For Zn2TeSe (P3m1), we search for the strain along [0001] under uniaxial stress that gives a mean nearest-neighbour distance of 2.523 Å within 0.001 Å, calculating each setting with Stillinger-Weber in LAMMPS 22 Jul 2025. Keep in mind that calculations are available only at 0, +1, +2 and +3 %, so the answer has to be one of these settings.

The calculation at +3 % comes out at 2.531 Å. So far the result is too high. Recall that stretching a crystal usually moves its atoms apart. Following that, we try +1 % next and obtain 2.516 Å.

A linear estimate from the last two points puts the target near +1.9 %. We take the closest setting, +2 %, and obtain 2.523 Å. The target is met within the tolerance, and the search is complete.